Among 16 crystals of two elements, the search looks for a density of 7.05 g/cm³, within 0.30 g/cm³. Each candidate is calculated in turn with PBE+D3 in CP2K.

The mean atomic mass of each candidate is already known:

| candidate | structure | mean atomic mass (u) |
|---|---|---|
| AgSn3 | Cu3Au type | 116.00 |
| MgAl7 | P-6m2 | 26.65 |
| ZnSn3 | P6_3/mmc | 105.38 |
| SnO2 | P4_2/mnm | 50.24 |
| Zn2Al3 | Immm | 42.34 |
| LiAu | CsCl type | 101.95 |
| CdCl2 | R-3m | 61.10 |
| BP | NiAs type | 20.89 |
| BaLi2 | P6/mmm | 50.40 |
| AlAs | wurtzite | 50.95 |
| LiCl | zinc blende | 21.20 |
| CdSe | rock salt | 95.69 |
| CaBi3 | Cu3Au type | 166.75 |
| BiTe | P-3m1 | 168.29 |
| LaB12 | Fm-3m | 20.66 |
| CsBi2 | cubic Laves | 183.62 |

Among crystals of two elements, a higher mean atomic mass has mostly gone with a higher density in earlier results, and the choice follows this.

The first candidate is AgSn3. Its density comes out at 7.58 g/cm³. Above the target. A lower mean atomic mass is tried with ZnSn3 (105.38 u), which gives 6.94 g/cm³. This is the crystal that was sought, and the search ends.